Candidate search by effective hole mass across crystals that contain cadmium

To find which of 11 crystals that contain cadmium reaches an effective hole mass of 0.16 mₑ (within 0.02 mₑ), candidates were run one by one with OFR2 in VASP.

The table below lists the band gap of each candidate, taken from earlier calculations.

```json
[
  {"candidate": "Mg2Zn2CdTe5 (I-4m2)", "band gap (eV)": 1.666},
  {"candidate": "CdSe (zinc blende)", "band gap (eV)": 0.750},
  {"candidate": "Cd6SeS5 (P3m1)", "band gap (eV)": 0.892},
  {"candidate": "GaCd2AgSe4 (I-42m)", "band gap (eV)": 0.586},
  {"candidate": "InCd2AgSe4 (I-42m)", "band gap (eV)": 0.373},
  {"candidate": "AlCdPS (R3m)", "band gap (eV)": 2.000},
  {"candidate": "ScCdPS (R3m)", "band gap (eV)": 1.982},
  {"candidate": "AlCd2AgSe4 (I-42m)", "band gap (eV)": 0.981},
  {"candidate": "Mg2Zn2CdS5 (I-4m2)", "band gap (eV)": 2.260},
  {"candidate": "CdSiP2 (I-42d)", "band gap (eV)": 1.419},
  {"candidate": "CdSe (wurtzite)", "band gap (eV)": 0.809}
]
```

Among crystals that contain cadmium, a larger band gap has mostly gone with a larger effective hole mass in earlier results, and the search uses this as a guide.

Run 1: CdSe (wurtzite), with 0.23 mₑ. Too high. Moving to a smaller band gap, the next candidate is CdSe (zinc blende) (0.750 eV), which gives 0.19 mₑ. Next, GaCd2AgSe4, picked for its smaller band gap of 0.586 eV because the last value was too high. It returns 0.21 mₑ. Against expectation, GaCd2AgSe4 lands further from the target. Band gap alone does not decide the outcome, and the search goes on. With the result too high, the search moves to InCd2AgSe4, whose band gap is 0.373 eV, a smaller value. It yields 0.15 mₑ. This is the crystal the search was looking for, so it ends here.